## Thickness of a film with (110) faces as a control parameter for the work function of ZrN (rock salt)

The work function of ZrN (rock salt) was calculated with Quantum ESPRESSO at the PBE level for several values of the thickness of a film with (110) faces, until a value of 2.72 eV was reached within 0.02 eV. Prior to these calculations, all structures were relaxed at the LDA level. The search is limited to the values 4.8, 6.4, 8 and 9.6 Å, at which calculations can be performed.

A value of 3.11 eV resulted from the initial run at 4.8 Å. The first run sat at the edge of the available settings and exceeded the target. The search therefore moved inward to 8 Å, where the result was 2.91 eV. Since the previous change was insufficient though correct in direction, the next run was made further on, at 9.6 Å, yielding 2.73 eV. Agreement within the tolerance was thereby reached after three runs, and the search was ended.